The goal is the biaxial strain in the (001) plane that brings the basal-plane product of resistivity and mean free path of Nb (bcc) to 3.75 ×10⁻¹⁶ Ω m², within 0.01 ×10⁻¹⁶ Ω m². We calculate with PBE in FLEUR MaX-R8.1. A prior relaxation with PBEsol provides the crystal structures for these calculations. A run is possible at -1.5, -0.75, +0.75 and +1.5 %, and at no setting in between or beyond.

Starting at +1.5 %, the calculation gives 3.95 ×10⁻¹⁶ Ω m². A value that is too high at the outermost setting leaves only one direction open. The search therefore tries −0.75 % next and obtains 3.81 ×10⁻¹⁶ Ω m².

A linear estimate from the last two runs puts the target near −1.71 %. We run at −1.5 %, the closest setting available, and obtain 3.75 ×10⁻¹⁶ Ω m². The target, 3.75 ×10⁻¹⁶ Ω m², is reached within the tolerance, and the search stops.